Calculations with PBE in the unnamed code are used to find the isotropic strain at which ZnS (wurtzite) has a shortest interatomic distance of 2.372 Å, to within 0.003 Å. At settings other than 0, +0.6, +1.2, +1.8, +2.4 and +3 %, no runs could be done.

The first run, at 0 %, gives 2.357 Å.

Up to this point the value was too low. It is known that stretching the lattice lengthens the bonds, so the search moved to +1.2 % and obtained 2.385 Å.

A linear estimate from the last two runs puts the target at about +0.64 %, so the next run is at +0.6 %, the nearest setting available. It gives 2.371 Å.

This meets the target within the tolerance, which ended the search.

The following table gives every run from this section in the order of calculation.

| strain (%) | shortest distance (Å) |
|---|---|
| 0 | 2.357 |
| 1.2 | 2.385 |
| 0.6 | 2.371 |